To establish the pressure at which the volume per atom of ZrO2 (P4_2/nmc) equaled 10.942 Å³ to within 0.020 Å³, a series of PBEsol calculations was run in Quantum ESPRESSO. Only the settings 0, 2.5, 5 and 7.5 GPa were available for the calculations.

The search began at 0 GPa, which gave 11.091 Å³. It is known that pressure lowers the volume per atom. As the current value was too high, 5 GPa was tried next and yielded 10.815 Å³.

Drawing a straight line through the last two points gave an estimate of about 2.7 GPa. The nearest available setting was 2.5 GPa, which gave 10.947 Å³. The result was accordingly accepted as matching the target of 10.942 Å³, and the search was stopped.